Tuning the mean nearest-neighbour distance of SiO2 (P3_221) by pressure

For SiO2 (P3_221), we want the pressure at which its mean nearest-neighbour distance equals 1.6118 Å within 0.0008 Å. Runs with PBEsol in Quantum ESPRESSO settle this. Calculations were possible only at 0, 4, 8 and 16 GPa.

The search begins at 0 GPa, with a result of 1.6165 Å. The value so far is too high. Since pressure usually brings the atoms closer together, the next setting should lie on the side that corrects this, so we try 4 GPa, which gives 1.6121 Å. Since the result now agrees with the target within the tolerance, no further runs are needed.